For Al4AsP3 (Amm2), the question was at which share of Al replaced by Pb its lattice parameter b would equal 7.985 Å, within 0.020 Å. It was answered with PET-OMat-S calculations run in UPET. Runs were possible only at 0, 6.25, 12.5 and 25 %.

The first run, at 0 %, gave 7.867 Å.

Because the first run had already used an extreme setting and its value was too low, the search could only move in one direction. The next run used 12.5 %, which gave 7.995 Å.

That value was close enough to 7.985 Å, and the search stopped there, having taken two runs.

An interpolation between the results placed exactly 7.985 Å at about 11.52 %.